Density of W3MoO12 (Cm) versus pressure: search for a target value

We search for the pressure that brings the density of W3MoO12 (Cm) to 6.54 g/cm³, within 0.02 g/cm³, using r2SCAN calculations in VASP 6.6.1. Results can be obtained for 0, 2.5, 5, 7.5 and 10 GPa, but not for intermediate or other settings.

The first run, at 0 GPa, gives 6.20 g/cm³.

The result so far is too low. The search continues on the side indicated by the fact that pressure raises the density, with 5 GPa giving 6.38 g/cm³.

A straight line through the last two runs reaches the target at about 9.4 GPa. The nearest available setting, 10 GPa, gives 6.54 g/cm³.

The result meets the target of 6.54 g/cm³ within tolerance, so the search stops here, after three runs.